Search among single layers for a given electron affinity

The task is to find which of 14 single layers has an electron affinity of 5.48 eV, within 0.09 eV. The electron affinity is calculated for one candidate at a time with PBE in Quantum ESPRESSO. Structural relaxation was carried out separately, with PBEsol, before the present calculations.

Earlier calculations provide the band gap for every candidate, as given in the following table.

| candidate | band gap (eV) |
|---|---|
| GeBr2 | 2.312 |
| Sn3Se2S2O2 | 1.643 |
| Ba3SO6 | 3.034 |
| GeSnSe3S | 0.275 |
| Sn2SeS | 1.004 |
| WMoTeSe3 | 1.429 |
| MoTeSe | 1.211 |
| SnAsSe3 | 0.670 |
| CdI2 | 2.520 |
| BiSbTe3 | 0.796 |
| InTe | 1.725 |
| Sn3S2O4 | 2.847 |
| BiSb3Se6 | 0.590 |
| Hf3SeS5 | 1.075 |

In earlier work on single layers, crystals with a larger band gap have mostly shown a smaller electron affinity. The next candidate is chosen with this in mind.

Starting with Ba3SO6, the result was 1.38 eV.

The result falls short of the target. The next candidate is therefore GeSnSe3S, whose band gap is smaller at 0.275 eV. Its result was 5.58 eV.

A linear estimate from the last two results placed the target at a band gap of about 0.341 eV. The nearest candidate left was BiSb3Se6 (0.590 eV), which gave 4.87 eV.

After three runs, no crystal meeting the condition has been found. The results and the search rule together place the band gap of the wanted crystal between 0.275 eV and 0.590 eV, a range that no remaining candidate occupies. Nearest to the target of 5.48 eV was GeSnSe3S, with 5.58 eV.